### Finding the biaxial strain in its plane that gives HgPbSe2 (single layer) a wanted band gap

Here we search for the biaxial strain in its plane that gives HgPbSe2 (single layer) a band gap of 0.441 eV, within 0.008 eV, using WC in FLEUR. The crystal structures were relaxed beforehand with another method, r2SCAN. The choice is limited to -1.5, -0.75, 0 and +0.75 %, the only settings at which runs can be made.

At 0 %, the first result is 0.335 eV. Too low. To learn which way to move, we run a second time at -1.5 % and get 0.442 eV. That is close enough to the target of 0.441 eV, and we are done after two runs.